# Ionisation energy of HfS2 (single layer) as a function of share of S replaced by Se

This section describes a search for the share of S replaced by Se that brings the ionisation energy of HfS2 (single layer) to 5.625 eV, within 0.030 eV. All runs use LDA in VASP 6.6.1. The set of admissible settings is restricted to 0, 12.5, 62.5, 75 and 100 %.

At 12.5 %, the starting point, the calculation returns 6.257 eV. The target has been exceeded. A second point is needed to determine the direction, so a run at 0 % follows, giving 6.402 eV. On a linear estimate from the last two runs, the target lies near 67 %. The closest setting available is 62.5 %, and the result there is 5.755 eV. The straight line through the two latest results crosses the target at about 75 %. Accordingly, the next run is made at 75 %, the closest available setting. It gives 5.709 eV. From the last two points, a linear estimate puts the target at roughly 98 %. Using 100 %, the nearest available setting, the calculation gives 5.574 eV. The workflow reports no setting within the tolerance. The target of 5.625 eV falls between the results for the adjacent settings 75 % and 100 %. The smaller deviation occurs at 100 %, which gives 5.574 eV, and a straight-line interpolation between the two results reaches the target at about 91 %.